**Reaching a set maximum atomic spin moment in CoNi4Cu5 (P-6m2) by varying the pressure**

Which pressure puts the maximum atomic spin moment of CoNi4Cu5 (P-6m2) at 1.549 μB, within 0.009 μB? Calculations with PBE in SIESTA settle it. Geometries come from an earlier relaxation with PBEsol. Runs are only available at 0, 5, 10 and 20 GPa.

Starting at 0 GPa: 1.647 μB.

The value from the first run, at the edge of the available settings, is too high. That leaves one direction only, and 5 GPa gives 1.601 μB.

The last two runs, joined by a straight line, put the target near 10.7 GPa. The closest available, 10 GPa, gives 1.553 μB.

That is close enough, so the search stops after three runs.